At which biaxial strain in its plane does BN (single layer) reach a minimum direct gap of 5.18 eV, within 0.01 eV? I worked this out with r2SCAN calculations in VASP 6.6.1. The setup allows runs at 0, +1, +2 and +3 %, but not at any other setting.

At 0 %, the first result was 5.43 eV. After the first result came back too high at an end of the range, the search could only go one way. +1 % was next in line and returned 5.34 eV.

The last two runs, joined by a straight line, point to roughly +2.8 %. I used +3 %, the closest available, and it gave 5.18 eV. This lands close enough to the target of 5.18 eV, and the search ended after three runs.